We seek the biaxial strain in the (0001) plane at which Si4SnC5 (R3m) has a mean nearest-neighbour distance of 1.920 Å, within 0.001 Å. The calculations use PBE in VASP. Only the following settings can be computed: 0, +1.5, +3 and +4.5 %.

We start at 0 %. The result is 1.910 Å. The value so far is too low. We know that stretching a crystal usually moves its atoms apart. The next setting is therefore +1.5 %. It gives 1.915 Å. Draw a straight line through the last two points. It meets the target near +3.0 %. At +3 %, the closest setting, we get 1.920 Å. This is within the tolerance. The search ends.